The question is which of 9 crystals of space group R32 reaches a minimum direct gap of 4.98 eV, within 0.09 eV. Each candidate is calculated in turn, with r2SCAN in the unnamed plane-wave code.

Earlier calculations give the formation energy of each candidate. The table lists them.

```
candidate  formation energy (eV/atom)
NaLiTa2O6                      -2.891
SrGeS3                         -0.896
LuAlO3                         -3.410
LaLuAl2O6                      -3.560
YGaO3                          -2.823
ScInO3                         -2.813
SrSc2TiO6                      -3.362
SrSc2ZrO6                      -3.520
YAlO3                          -3.377
```

Guide for the search: in earlier results for crystals of space group R32, the minimum direct gap is mostly smaller where the formation energy is higher. First candidate: SrGeS3. Its minimum direct gap comes out at 0.59 eV. The result is too low. Next is a crystal with a lower formation energy: YAlO3, with -3.377 eV/atom. It gives 4.95 eV. It matches 4.98 eV within the tolerance. The search ends with this crystal.